Calculations with PBE in VASP 6.6.1 were made, one candidate at a time, to find which of 12 crystals of three elements had a refractive index of 2.18 within 0.03. The candidates, with their minimum direct gap from earlier calculations, were as follows.

| candidate | structure | minimum direct gap (eV) |
|---|---|---|
| SnCO4 | Cc | 1.859 |
| MgSiN2 | I-42d | 3.700 |
| BPO4 | I-4 | 7.383 |
| Mg2ZnO3 | P-6m2 | 2.333 |
| BaHCl | P4/nmm | 3.460 |
| Li2ZrF6 | P-31m | 6.792 |
| MgGeN2 | Pna2_1 | 2.635 |
| Si5GeN8 | I-4 | 3.681 |
| MgSiO3 | R-3 | 5.937 |
| NaTlI2 | P4/mmm | 2.488 |
| ZrZnO3 | R3c | 3.557 |
| NbAsO4 | Cmcm | 1.421 |

Among crystals of three elements, earlier results had shown that the refractive index was mostly lower where the minimum direct gap was larger. The candidates were picked with this in mind. For MgGeN2, the first candidate, the refractive index came out as 2.24. Since the value exceeded the target, ZrZnO3, with its larger minimum direct gap of 3.557 eV, was taken next, giving 2.24. Being too high, the result pointed to a larger minimum direct gap. MgSiN2 (3.700 eV) was calculated next and gave 2.11. The value was below the target. A smaller minimum direct gap was needed, and Si5GeN8, at 3.681 eV, gave 2.20. That result was within the tolerance, and the search among the crystals ended with this one.